A band gap of 2.479 eV, within 0.030 eV, was sought for AuCl3 (P2_1/c) by varying the pressure. All runs were performed with G0W0@r2SCAN in VASP. The geometries were taken from an earlier relaxation with r2SCAN+D3(BJ). Results can be obtained at 0, 2, 4 and 8 GPa, and at no other settings.

The calculation at 2 GPa, the first of the series, gave 2.878 eV. The result exceeds the target. Since one run cannot indicate the direction, a further run was made at 0 GPa, which yielded 3.155 eV.

A linear estimate from the last two runs places the target near 4.9 GPa. The run was made at 4 GPa, the closest setting available, and gave 2.733 eV. A straight line through the last two runs reaches the target at about 6.4 GPa. The nearest available setting, 8 GPa, gave 2.491 eV. The target of 2.479 eV was thus met within the tolerance, and no further runs were made.

The runs described above are listed in the following table in the order in which they were performed.

```
pressure (GPa)  band gap (eV)
2                       2.878
0                       3.155
4                       2.733
8                       2.491
```